Among 8 crystals that contain sulfur, a crystal with a density of states near the Fermi level of 0.754 states/eV per atom, within 0.010 states/eV per atom, is sought. Candidates are calculated one after the other with RPBE in PySCF. All calculations were performed on structures previously relaxed with PBE+D3(BJ).

The following table gives the mean atomic mass, already known, for each candidate.

```
candidate	mean atomic mass (u)
VSeS (P3m1)	54.0
TaS2 (P6_3/mmc)	81.7
TaMoTe2S2 (P3m1)	99.4
HfNbS4 (P2/m)	66.6
KGaSeS (P3m1)	55.0
GaAgSeS (P3m1)	72.2
NbS2 (P6_3/mmc)	52.3
TaMoSe2S2 (P-6m2)	83.2
```

Earlier results for crystals that contain sulfur show that those with a higher mean atomic mass mostly have a lower density of states near the Fermi level. This trend is used to guide the choice of candidates. A first calculation was made for HfNbS4, giving 0.388 states/eV per atom. To bring the result up, a candidate with a lower mean atomic mass is needed. The next calculation is for VSeS, with a mean atomic mass of 54.0 u, and gives 0.759 states/eV per atom. Since this crystal meets the target, it is taken as the result of the search, which required two runs.